For MgZnO2 (R-3m), the strain along [0001] under uniaxial stress is sought at which the band gap equals 3.397 eV to within 0.009 eV. The calculations use r2SCAN in the unnamed code. Runs may be made at -2.25, -1.5, -0.75 and 0 %. No other settings are possible.

At 0 %, the first calculation yields 3.382 eV. The first value, obtained at the extreme setting, falls short of the target. Only one side is left open, and the next run, with -0.75 %, gives 3.425 eV. Result: no setting found. The target (3.397 eV) lies between the values from -0.75 % and 0 %, two neighbouring settings, and both miss the tolerance. The closest value is 3.382 eV, from 0 %. A linear estimate between them gives about -0.26 %.